# Which of the crystals that contain phosphorus has the wanted effective electron mass

Using VASP 6.6.1 with revTPSS, we calculate the effective electron mass of 13 crystals that contain phosphorus one at a time, until one reaches 0.33 mₑ within 0.02 mₑ. From earlier calculations, the minimum direct gap of each candidate is already known. The values are listed below.

```
candidate    structure  minimum direct gap (eV)
AlIn4P5          I-4m2                     1.07
AlGaIn2P4          I-4                     1.57
Ca2PBr           P-6m2                     1.59
CaZn2P2          P-3m1                     1.16
GaP        zinc blende                     1.97
Al3AsP2           P3m1                     2.52
GaInP2           P-4m2                     1.01
Ag3P         ReO3 type                     1.19
Sc3BePS4         P-43m                     1.44
SiP2O7          P6_3/m                     6.22
Na3P         ReO3 type                     0.62
Ga2CuPS2         I-4m2                     0.52
KMgP            P4/nmm                     1.93
```

For crystals that contain phosphorus, earlier results suggest a simple trend: the minimum direct gap and the effective electron mass tend to rise together, so a larger minimum direct gap mostly means a larger effective electron mass. We let this trend guide the search.

Our starting candidate is GaInP2. Its effective electron mass turns out to be 0.09 mₑ. We are below the target, and a crystal with a larger minimum direct gap comes next: GaP, at 1.97 eV. Its result is 0.30 mₑ. This is too low, so we turn to a crystal with a larger minimum direct gap: Al3AsP2, whose minimum direct gap is 2.52 eV. It gives 0.31 mₑ. Since this falls within the tolerance, this crystal is the answer, found after three runs.